The target was a gap between filled and empty levels of 1.354 eV, within 0.050 eV. The candidates were 12 phosphorus-doped crystals. I calculated one at a time, with HSE06 in the unnamed plane-wave code.

The table lists the distance to the site's neighbours of every candidate. These values come from earlier calculations.

| candidate | crystal structure | defect | mean distance to neighbours (Å) |
|---|---|---|---|
| Sr3V2O8 | R-3m | P-doped, cell of 52 atoms | 2.228 |
| Al2O3 | C2/m | P-doped, cell of 60 atoms | 2.320 |
| Sr2SnO4 | Cmce | P-doped, cell of 28 atoms | 2.510 |
| BaGeB2O6 | R-3 | P-doped, cell of 40 atoms | 1.885 |
| CaTiGeO5 | C2/c | P-doped, cell of 32 atoms | 2.171 |
| Zn3N2 | Ia-3 | P-doped, cell of 40 atoms | 2.374 |
| MgAl2O4 | Cmcm | P-doped, cell of 70 atoms | 2.249 |
| NbAlO4 | C2/m | P-doped, cell of 48 atoms | 2.271 |
| Ba2In2O5 | Ima2 | P-doped, cell of 36 atoms | 2.464 |
| Al4In3As7 | R3m | P-doped, cell of 42 atoms | 2.433 |
| Sr3Ti2O7 | I4/mmm | P-doped, cell of 48 atoms | 2.343 |
| MgTa2O6 | P4_2/mnm | P-doped, cell of 36 atoms | 2.387 |

Earlier results for phosphorus-doped crystals show that those with a larger distance to the site's neighbours mostly have a smaller gap between filled and empty levels. I used that to pick the next candidate.

P-doped Al4In3As7 came first, with a result of 1.481 eV. The value was too high, so the next candidate needed a larger distance to the site's neighbours. P-doped Ba2In2O5 has 2.464 Å. Its result was 1.470 eV. Too high. Next was P-doped Sr2SnO4, with a larger distance to the site's neighbours of 2.510 Å. The result was 1.247 eV. I stopped the search after three runs. We were aiming at 1.354 eV, and the crystal did not turn up. From the results and the search rule, its distance to the site's neighbours should be between 2.464 Å and 2.510 Å. There is no untried candidate in that range. The nearest result was for P-doped Sr2SnO4, at 1.247 eV.